Goal: find the strain along [11-20] under uniaxial stress at which the maximum zone-centre phonon frequency without LO shift of CdCN2 (R-3m) equals 2012.5 cm⁻¹ to within 0.5 cm⁻¹. Method: PBEsol calculations in the unnamed code. Runs can be done at -1.5, -0.75, 0, +0.75 and +1.5 %, and at no other setting.

Starting at -1.5 %, the calculation gives 2021.9 cm⁻¹. The result of the first run, made at the edge of the range of settings, was above the target. This leaves settings on one side only. Of these, -0.75 % is run next, with the result 2019.5 cm⁻¹. The linear estimate from the last two runs is about +1.44 %. At +1.5 %, the nearest available setting, the result is 2012.8 cm⁻¹. This is within the tolerance, so the search ends.